The question is which of 11 crystals of space group R3m that contain antimony has a band gap of 0.16 eV, within 0.02 eV. The band gap is calculated with LDA in Quantum ESPRESSO, one candidate at a time. The crystal structures used in these calculations had previously been relaxed with r2SCAN.

The table below gives the known mean atomic mass of every candidate.

```json
[
  {"candidate": "Al5Sb2P3", "mean atomic mass (u)": 47.14},
  {"candidate": "ZnAlSbTe", "mean atomic mass (u)": 85.43},
  {"candidate": "Al2Ga2Sb3As", "mean atomic mass (u)": 79.20},
  {"candidate": "InAlSb2", "mean atomic mass (u)": 96.33},
  {"candidate": "GaHgSbTe", "mean atomic mass (u)": 129.92},
  {"candidate": "Ga5SbAs2P2", "mean atomic mass (u)": 68.22},
  {"candidate": "Al3GaSbAs3", "mean atomic mass (u)": 62.15},
  {"candidate": "Ga2In3Sb4As", "mean atomic mass (u)": 104.59},
  {"candidate": "GaInSb2", "mean atomic mass (u)": 107.02},
  {"candidate": "In5SbAs2P2", "mean atomic mass (u)": 90.77},
  {"candidate": "Al7Sb2As2P3", "mean atomic mass (u)": 48.23}
]
```

The choice was guided by earlier results for crystals of space group R3m that contain antimony, in which a higher mean atomic mass usually accompanied a smaller band gap. For Al3GaSbAs3, the first crystal calculated, the band gap is 0.49 eV. The value being too high, the search turns to In5SbAs2P2, which has a higher mean atomic mass (90.77 u). Its calculated value is 0.00 eV. A straight line through the last two results puts the target at a mean atomic mass of about 81.42 u. Of the remaining candidates, Al2Ga2Sb3As comes closest with 79.20 u, and it gives 0.15 eV. Its result meets the target of 0.16 eV within the tolerance, which identifies it as the crystal sought.